The target is a volume per atom of 12.8 Å³, within 0.4 Å³, among 9 crystals that contain iron. The volume per atom is obtained for one candidate at a time from PBE calculations in VASP. The table below lists the candidates together with their mean atomic masses, which are already known.

```
candidate  structure  mean atomic mass (u)
Fe3Pt2        I4/mmm                111.54
La6Fe6P17      I-43m                 58.45
NdV4Tl7Fe       Imm2                141.12
FeNiP             Pm                 48.50
K2Fe12P7         P-6                 45.96
Cr8Fe15C6      Fm-3m                 45.71
Mn3FeC3         Cmcm                 36.67
TiFe6Si6      P6/mmm                 42.42
Cr6Fe11C5       C2/m                 44.83
```

The choice is guided by earlier results for crystals that contain iron, in which those with a higher mean atomic mass mostly also have a larger volume per atom.

The first candidate is NdV4Tl7Fe, whose volume per atom comes out as 21.6 Å³. The result lies above the target. Moving to a lower mean atomic mass, the next candidate is La6Fe6P17, at 58.45 u, and it gives 18.5 Å³. As the value exceeds the target, the next candidate is chosen with a lower mean atomic mass. This is Mn3FeC3 (36.67 u), which yields 8.4 Å³. A straight line through the last two results puts the target at a mean atomic mass of about 46.16 u. Of the remaining candidates, K2Fe12P7 comes nearest (45.96 u), and it gives 12.6 Å³. This crystal is the one looked for, and no further candidates need to be examined.